## Finding the strain along [001] under uniaxial stress that gives YN (rock salt) the wanted volume per atom

At what strain along [001] under uniaxial stress does YN (rock salt) reach a volume per atom of 14.91 Å³, within 0.01 Å³? To find out, I run calculations with MACE-MPA-0 in MACE. Runs are possible only at the following settings: -0.75, 0, +0.75 and +1.5 %.

The first run, at +1.5 %, gives 14.98 Å³.

So far the result is too high. It is known that stretching a crystal usually gives it more volume. That points to 0 % as the next setting, and it gives 14.85 Å³.

Linearly, the last two runs point to about +0.69 %. The run at +0.75 %, as close as the settings allow, gives 14.91 Å³.

The run at +0.75 %, with 14.91 Å³, meets the target. Three runs were needed.